The question here is at which share of Mg replaced by Zn the volume per atom of MgTe (NiAs type) reaches 25.0 Å³, within 0.1 Å³. We answer it with OFR2 calculations in VASP. Runs can be done at 0, 16.7, 50, 83.3 and 100 %, but not at any setting in between or beyond.

We start at 100 % and get 23.0 Å³. The first run used the setting at one end of the range, and its value came out too low. That leaves only settings on one side, so the next run uses 83.3 %. It gives 23.5 Å³. The last step went the right way but not far enough, so the next run is at 16.7 %, further on. It gives 25.1 Å³. That meets the target of 25.0 Å³. The search is complete after three runs.

The following table gathers the runs above, listed in the sequence in which they were performed.

```
share replaced (%)  volume per atom (Å³)
100                                 23.0
83.3                                23.5
16.7                                25.1
```